Biaxial strain in the (001) plane required for a target in-plane stress in TaMoS4 (Pm)

Which biaxial strain in the (001) plane brings the in-plane stress of TaMoS4 (Pm) to 2.714 GPa, within 0.600 GPa? PBE+D3(BJ) calculations in GPAW 26.7.0 are made at several settings to find out. The available settings are limited to -2.4, -1.2, +1.2 and +2.4 %.

The search starts at +2.4 %, which gives 5.837 GPa.

So far the value was too high. The next setting, +1.2 %, lies on the side indicated by the fact that more stretching needs more tensile stress. Its result was 3.042 GPa. The value is close enough to the target, so no further run is needed. The search took two runs.